# RbCa4AsO3 (P-6m2): finding the right strain along [0001] under uniaxial stress for a target volume per atom

So for RbCa4AsO3 (P-6m2), we're looking for the strain along [0001] under uniaxial stress where the volume per atom comes out at 24.710 Å³, within 0.030 Å³. The runs are PBE, done in VASP. We can't pick any setting we like. We can run at -1.6, -0.8, 0, +0.8 and +1.6 %, and only there.

Let's begin at -0.8 %. We get 24.885 Å³. Right now we are too high. Here is the physics: stretching a crystal usually gives it more volume. That points to -1.6 %. The result is 24.725 Å³. This one is within the tolerance. So we are finished. It took two runs.